For Li3Ga2 (R-3m), the thickness of a film with (0001) faces was sought at which the density of states near the Fermi level equals 0.37 states/eV per atom to within 0.01 states/eV per atom, using VASP with r2SCAN. The runs are restricted to the settings 4.6, 9.2, 13.8 and 18.4 Å.

The first run, at 4.6 Å, gave 0.55 states/eV per atom.

The first run was made at the extreme end of the available settings, and its result was too high. Only settings on one side therefore remain, and 13.8 Å was taken next. It gave 0.37 states/eV per atom.

The target of 0.37 states/eV per atom is thereby met within the tolerance, and the search was stopped.